**Finding the share of Ru replaced by Mo that gives RuGe (P2_13) a chosen formation energy**

Using GPAW with r2SCAN, we search for the share of Ru replaced by Mo at which RuGe (P2_13) reaches a formation energy of −0.105 eV/atom, within 0.008 eV/atom. Calculations are available only at the following settings: 0, 25, 50, 75 and 100 %.

The search begins at 0 %, where the result is −0.287 eV/atom.
Since the first run already sat at one end of the range of settings and its value was too low, the remaining candidates all lie on one side of it. Of these, 50 % comes next, and it gives −0.168 eV/atom.
If we draw a straight line through the last two results, it meets the target near 76 %. We run at 75 %, the closest setting available, and obtain −0.123 eV/atom.
The direction was right, but the step was too small. A run further on, at 100 %, gives −0.102 eV/atom.
This lies close enough to the target, and we stop here.
By interpolation between the runs, we can estimate that exactly −0.105 eV/atom is reached at about 96.4 %.